Calculations with PBEsol, run in VASP, were used to find the biaxial strain in the (001) plane that brings the strain normal to the plane of Li2GaRh (F-43m) to 1.44 %, allowing a deviation of 0.30 %. Calculations for this entry are available only at -2.4, -1.2, +1.2 and +2.4 %.

A first calculation at +1.2 % returns -1.44 %. Given that a crystal that is stretched in a plane usually gets thinner across it, a result that is too low calls for a move toward -2.4 %. The run there gives 3.44 %. Taking a straight line through the previous two runs, the target falls at about -0.9 %, and the closest setting that can be used, -1.2 %, produces 1.58 %. The value is close enough to the target of 1.44 %, which ends the search after three runs.